The question is at which strain along [0001] under uniaxial stress the volume per atom of CoNi2IrSi8 (R-3m) reaches 13.295 Å³, within 0.010 Å³. Calculations with PBEsol in the unnamed code answer it. Calculations are available only at -2, -1, 0, +1 and +2 %.

The initial run at 0 % yields 13.411 Å³. Since stretching a crystal usually gives it more volume and the present value is too high, -2 % is the natural next setting. It yields 13.296 Å³. With this value inside the tolerance, no further runs are needed.